The aim was to find, among 10 crystals that contain oxygen, one whose maximum zone-centre phonon frequency without LO shift is 568 cm⁻¹ to within 30 cm⁻¹, calculating candidates one after another with PBE in SIESTA. From earlier calculations, the candidates have the following values of mean nearest-neighbour distance.

| candidate | structure | mean nearest-neighbour distance (Å) |
|---|---|---|
| KNbSO2 | P4mm | 2.203 |
| In2O | Pn-3m | 2.252 |
| SrCaO2 | R-3m | 2.486 |
| WMoO6 | P4mm | 1.827 |
| MgHg3O4 | P3m1 | 2.150 |
| MnO | rock salt | 2.235 |
| Zn3CdO4 | Amm2 | 2.016 |
| NbWO4 | Cmmm | 2.009 |
| WO3 | P6/mmm | 1.916 |
| SiSn3O8 | Immm | 1.933 |

Since crystals that contain oxygen with a larger mean nearest-neighbour distance have mostly shown a lower maximum zone-centre phonon frequency without LO shift in earlier results, the candidates are chosen with this in mind.

We started with NbWO4, which gives 671 cm⁻¹.

The value is above the target, and the next candidate therefore has a larger mean nearest-neighbour distance. For MgHg3O4, with 2.150 Å, the result is 550 cm⁻¹.

At 550 cm⁻¹, MgHg3O4 meets the target, which completes the search.